This section determines the biaxial strain in its plane at which the ionisation energy of HfTiS4 (single layer) reaches 6.29 eV, within 0.01 eV, using PBEsol calculations in VASP 6.6.1. A relaxation with PBE preceded these calculations and supplied the crystal structures. Runs can be carried out at 0, +1, +2 and +3 %, and at no other setting.

The search begins at 0 %, where the result is 6.10 eV.

The value from the first run, made at the end of the available range, is too low. The search accordingly moves to the settings that remain on one side, beginning with +2 %, which gives 6.27 eV.

The last step did not go far enough, so +3 % follows, with a result of 6.34 eV.

No setting in the available range achieves the target of 6.29 eV within the tolerance. The results for +2 % and +3 %, which are neighbours, lie on either side of it. The nearer of the two is +2 %, at 6.27 eV, and a straight line through both results crosses the target at approximately +2.3 %.